Calculations with PET-MAD-S 1.6 in UPET 0.3.1 are carried out at several settings of shear strain between [110] and [001] in order to determine where the mean nearest-neighbour distance of BeSe (zinc blende) reaches 2.209 Å, within 0.001 Å. Calculations are available only at the following settings: 0, +1.5, +3 and +4.5 %.

At 0 %, the starting point, the calculation returns 2.236 Å.

At the extreme setting used first, the computed value is too high. The remaining settings lie on a single side, and +1.5 % is taken next. It gives 2.227 Å.

Fitting a straight line to the two most recent runs gives an estimate of about +4.5 %. The nearest setting that can be used is +4.5 %, where the result is 2.209 Å.

The result matches the target within the tolerance, and the workflow stops after three runs.